Among 11 crystals of space group P3m1, the task is to identify a crystal whose effective hole mass equals 0.407 mₑ within 0.020 mₑ. Each candidate in turn is calculated with rVV10 in the unnamed code. For each candidate, the band gap is already known from earlier calculations. These values are listed below.

```
candidate   band gap (eV)
Sn3I5Br             1.508
GeBi2Sb2S7          0.465
MgHfGe2O5           0.778
InGeSb3S7           0.553
W2MoS6              0.776
SnPBr               0.317
W2SeS3              0.866
ZnPbTe2             0.334
PTeI                0.714
ZnPbSe2             0.478
Si7GeC8             2.121
```

For crystals of space group P3m1, it is known from earlier results that the band gap and the effective hole mass mostly rise together: those with a larger band gap tend to have a larger effective hole mass. This served as a guide in choosing.

As a starting point, InGeSb3S7 is calculated, giving an effective hole mass of 0.786 mₑ. This is too high, so a crystal with a smaller band gap is tried next: ZnPbTe2, whose band gap is 0.334 eV. It gives 0.380 mₑ. The value falls short of the target, and the search therefore moves to a larger band gap. For GeBi2Sb2S7, with a band gap of 0.465 eV, the result is 0.405 mₑ. Since this lies within the tolerance, the crystal in question is the one sought, and the search stops after three runs.